We search 13 point defects in crystals that contain silver for a maximum gap near the Fermi level of 1.3 eV, within 0.1 eV. One candidate is calculated at a time, with r2SCAN+D4 in the unnamed code. Below is the change in volume per atom for each candidate. These values come from earlier calculations.

| candidate | crystal structure | defect | change in volume (%) |
|---|---|---|---|
| AgGaS2 | I-42d | 25% In | 3.46 |
| AlAgSeS | R3m | 25% Zn, +3% biaxial strain in the (0001) plane | 0.04 |
| InAgS2 | Pna2_1 | Br-doped, cell of 32 atoms | 2.59 |
| Ag2O3 | Fdd2 | 25% In | -0.17 |
| CdCuAgSiTe4 | I-4 | Ga-doped, cell of 40 atoms | -0.15 |
| AlAg2BS4 | I-4 | In-doped, cell of 40 atoms | 4.00 |
| Al2CuAgTe4 | I-4 | Bi-doped, cell of 32 atoms | 0.48 |
| Ag3SO4F | P-43m | Cd-doped, cell of 36 atoms | 0.71 |
| InAgO2 | R-3m | Cd-doped, cell of 28 atoms | 0.28 |
| Ag3AsS4 | Pmn2_1 | Se-doped, cell of 32 atoms | 0.72 |
| ZnAg2SiTe4 | I-4 | Bi-doped, cell of 40 atoms | 2.34 |
| AlAgO2 | R-3m | P-doped, cell of 52 atoms | 2.91 |
| GaInCuAgTe4 | I-4 | 20% Hg | 0.69 |

Among point defects in crystals that contain silver, a larger change in volume per atom mostly goes with a larger maximum gap near the Fermi level. Earlier results show this, and the search uses it.

We start with Cd-doped Ag3SO4F. It gives 1.0 eV.

This is too low. So a crystal with a larger change in volume per atom is next: Se-doped Ag3AsS4, with 0.72 %. It gives 0.9 eV.

Se-doped Ag3AsS4 goes the wrong way. The change in volume per atom alone does not decide the result. We continue. A larger change in volume per atom should bring the value up, so Br-doped InAgS2 is chosen, with 2.59 %. Its result is 0.9 eV.

This falls short. The next candidate, AgGaS2 with 25% In, has a larger change in volume per atom of 3.46 %. Its result is 1.4 eV.

This crystal is the match. The search took four runs.